**Identifying, among crystals of space group P4mm, a crystal with a given density of states near the Fermi level**

Among 9 crystals of space group P4mm, a crystal with a density of states near the Fermi level of 0.518 states/eV per atom, within 0.020 states/eV per atom, was sought by calculating the density of states near the Fermi level of one candidate after another with LAK in VASP. All calculations start from geometries that had been relaxed with PBE+D3(BJ).

Each candidate's mean atomic mass, which is known in advance, appears in the following table.

| candidate | mean atomic mass (u) |
|---|---|
| MgCuO2 | 30 |
| Cr4Te3Se | 84 |
| KYTiTaO6 | 45 |
| In2BiSb | 140 |
| Cu4Te3Se | 89 |
| Mn4Te3Se | 85 |
| Fe4Te3Se | 86 |
| CuSbCl2F2 | 49 |
| CuSbBr2F2 | 64 |

Among crystals of space group P4mm, a higher mean atomic mass has in earlier results mostly gone with a higher density of states near the Fermi level, which served as a guide in choosing the next candidate.

1. The first candidate is CuSbBr2F2, whose density of states near the Fermi level comes out as 0.109 states/eV per atom.
2. Since the value falls short of the target, the next candidate is Cu4Te3Se, whose mean atomic mass is higher at 89 u. Its result is 0.520 states/eV per atom.

Its result meets the target of 0.518 states/eV per atom within the tolerance, which identifies it as the crystal sought.